The question here is which of 11 crystals of three elements has a maximum zone-centre phonon frequency without LO shift of 804.57 cm⁻¹, within 20.00 cm⁻¹. We calculate the maximum zone-centre phonon frequency without LO shift for one candidate at a time, using PET-OMAD-S in UPET.

We start from the known mean atomic mass of each candidate, listed here.

| candidate | structure | mean atomic mass (u) |
|---|---|---|
| YNbSi4 | Amm2 | 49.0 |
| Li2RuSb2 | Cmcm | 71.7 |
| SnSiO4 | I-4 | 35.1 |
| BaPbO3 | cubic perovskite | 78.5 |
| Li2HgSn | F-43m | 83.3 |
| TaMoN | I-4m2 | 97.0 |
| ZrV3C4 | Pm-3m | 36.5 |
| MgSnAs2 | P3m1 | 73.2 |
| LaGa3Pt | I4mm | 108.6 |
| Ti2AlRu | P4/mmm | 55.9 |
| HfCu4S4 | I-42m | 62.3 |

In crystals of three elements, as earlier results show, the maximum zone-centre phonon frequency without LO shift mostly decreases as the mean atomic mass becomes higher. This served as our guide in the search.

1. Our first candidate, HfCu4S4, gives a maximum zone-centre phonon frequency without LO shift of 421.70 cm⁻¹.
2. Since the value is too low, the next choice is SnSiO4, with a lower mean atomic mass of 35.1 u. Its result is 932.71 cm⁻¹.
3. The next candidate is chosen with a straight line through the last two results, which meets the target at a mean atomic mass of about 41.9 u. This is closest to ZrV3C4 (36.5 u), which gives 796.15 cm⁻¹.

This is within the tolerance of the target value, so this crystal is the one we wanted and no further candidates need to be checked.